For AgAsO2 (C2), we look for the strain along [001] under uniaxial stress that gives a minimum direct gap of 2.418 eV, accepting a deviation of 0.004 eV. The runs are done with VASP at the PBEsol level. Keep in mind that calculations are possible at 0, +0.5, +1 and +1.5 % and at no other settings.

We start at 0 % and obtain 2.506 eV.

Because the opening run was made at an extreme setting and already gave a value that is too high, the search can only move in one direction. We continue with +0.5 %, which yields 2.492 eV.

Since the last step moved toward the target but fell short, we continue in the same direction to +1 %, which yields 2.474 eV.

Right direction, not far enough. A run at +1.5 % gives 2.416 eV.

At +1.5 %, with 2.416 eV, the target of 2.418 eV is met after four runs.